Determination of the biaxial strain in the (001) plane that gives ZrHf2TiO8 (Pm) a specified minimum direct gap

The search concerns ZrHf2TiO8 (Pm) and asks which biaxial strain in the (001) plane brings its minimum direct gap to 3.006 eV, within 0.003 eV. The answer is obtained from PBEsol calculations in Quantum ESPRESSO. Calculations are available only at -3, -1.5, 0, +1.5 and +3 %.

Initially, a run is made at 0 %. It returns 3.056 eV. The value is higher than the target. To establish which way to proceed, a second calculation is performed at -1.5 %, which yields 3.139 eV. A linear estimate from the last two runs places the target at about +0.9 %. The run is made at +1.5 %, the nearest available setting, and gives 3.013 eV. The direction of the last step was correct, but its size was not sufficient. A run further on, at +3 %, yields 3.005 eV. This satisfies the tolerance. The search therefore ends, having required four runs in total. If interpolated between the runs, a value of exactly 3.006 eV is obtained at approximately +2.81 %.